This search looks for the share of In replaced by Al that gives SrIn2S4 (Cccm) a lattice parameter a of 6.2424 Å, allowing 0.0300 Å. All runs are done in UPET with PET-OMat-S+D3(BJ). For this search, runs are limited to 0, 25, 50, 75 and 100 %.

The first run, at 75 %, gives 6.0659 Å. Since the value is too low and its dependence on the setting is not yet known, a second run is made at 50 %. It gives 6.2467 Å. With this result inside the tolerance of the target, the search is complete.